To find, among 9 crystals of space group I-42d, the one with a lattice parameter c of 11.145 Å, within 0.100 Å, I calculated the candidates one by one using TM in VASP. The table below lists the mean atomic mass of each candidate, which was already known.

\begin{tabular}{lr}
\hline
candidate & mean atomic mass (u) \\
\hline
CaSiAs2 & 54.5 \\
ZnGeAs2 & 72.0 \\
GaAgTe2 & 108.2 \\
SiS2 & 30.7 \\
MgSiAs2 & 50.6 \\
GeS2 & 45.6 \\
InAgS2 & 71.7 \\
SrSiAs2 & 66.4 \\
InAuS2 & 94.0 \\
\hline
\end{tabular}

The choice was guided by earlier results for crystals of space group I-42d, where those with a higher mean atomic mass mostly also have a larger lattice parameter c.

1. I started with GaAgTe2, whose lattice parameter c came out at 11.972 Å.
2. That is too high, so next I took a crystal with a lower mean atomic mass: ZnGeAs2, whose mean atomic mass is 72.0 u. It gave 11.141 Å.

That makes this crystal the one being looked for, and the search stops here.